Which of 11 crystals that contain scandium has a Debye temperature of 248.4 K, within 10.0 K? We calculate the Debye temperature with SevenNet-0 in SevenNet 0.13.0, one candidate after another.

For all candidates, the mean atomic mass is known in advance, as the following table shows.

```
candidate,structure,mean atomic mass (u)
Sc2SiGe,Amm2,47.7
ScGaO3,C2/m,32.5
YSc2In2N5,Imm2,47.8
ScAl3O6,R3,22.2
LuYSc2O6,R3,45.0
ScInN2,Pmn2_1,46.9
ScCd,CsCl type,78.7
CuScO2,R-3m,35.1
ScIn3O6,R32,48.5
ScHfGa4,Pmmm,83.7
BaScNbSnO6,R3m,49.0
```

Earlier results for crystals that contain scandium show that those with a higher mean atomic mass mostly have a lower Debye temperature. This guides the choice of candidates.

The first candidate is CuScO2, and its Debye temperature comes out as 440.3 K. This is too high, so we turn to a crystal with a higher mean atomic mass: BaScNbSnO6, with 49.0 u, which gives 360.4 K. Since the result is too high, the next candidate has a higher mean atomic mass. We choose ScCd (78.7 u) and obtain 177.2 K. None of the untried candidates has a mean atomic mass between 49.0 u and 78.7 u, the range in which the results so far and the search rule place the wanted crystal. The search therefore ends after three runs without finding it. The closest value belongs to ScCd, at 177.2 K.